To find the share of Se replaced by S that brings the lattice parameter c of Sb2TeSe2 (R-3m) to 9.798 Å within 0.009 Å, a series of PBE+D3(BJ) calculations was run in the unnamed plane-wave code. Calculations are, however, available only at 0, 25, 50, 75 and 100 %, so the answer must be drawn from these settings alone.

Starting at 75 %, one obtains 9.708 Å. To learn how the value responds, a second calculation is carried out at 25 %, the first having come out too low. It yields 9.797 Å. The target of 9.798 Å is reached at 25 %, with a value of 9.797 Å, after two runs.